Which of the films with (110) faces has the electron affinity we want

Out of 13 films with (110) faces, which one has an electron affinity of 4.536 eV, within 0.080 eV? We calculate electron affinity one candidate at a time with r2SCAN in GPAW.

Here is the band gap of each candidate, from earlier calculations:

\begin{tabular}{lrrr}
\hline
candidate & crystal structure & film & band gap (eV) \\
\hline
CsYHgSe3(110) & Cmcm & 12.2 Å & 2.392 \\
SrC2(110) & I4/mmm & 11.6 Å & 2.060 \\
SiO2(110) & rutile & 8.9 Å & 4.513 \\
CdGeAs2(110) & I-42d & 6.4 Å & 0.680 \\
Ge3C2(110) & Imm2 & 11.4 Å & 0.290 \\
ZnO(110) & zinc blende & 11.3 Å & 1.470 \\
GaAs(110) & zinc blende & 4.0 Å & 1.917 \\
ScAsO4(110) & I4\_1/amd & 9.5 Å & 4.115 \\
InCuSe2(110) & I-42d & 6.1 Å & 0.942 \\
NbN(110) & I4\_1md & 6.1 Å & 0.309 \\
ZnSiP2(110) & I-42d & 5.7 Å & 0.496 \\
K2SiF6(110) & Fm-3m & 5.7 Å & 7.905 \\
Ge(110) & Ia-3 & 7.4 Å, H-capped & 0.848 \\
\hline
\end{tabular}

In films with (110) faces, the trend from earlier results is that the electron affinity is mostly smaller where the band gap is larger. We'll let that guide the choice. We begin with K2SiF6(110) and get an electron affinity of 0.800 eV. Too low. Next is Ge(110), whose band gap is smaller at 0.848 eV, and it gives 3.745 eV. Since the result is below the target, we pick NbN(110) with its smaller band gap of 0.309 eV. That gives 2.625 eV. So NbN(110) took us further from the target, even though band gap said otherwise. Band gap is only a rough guide, and the search continues. Since the result is below the target, we pick Ge3C2(110) with its smaller band gap of 0.290 eV. That gives 4.491 eV. So this is the crystal we were looking for.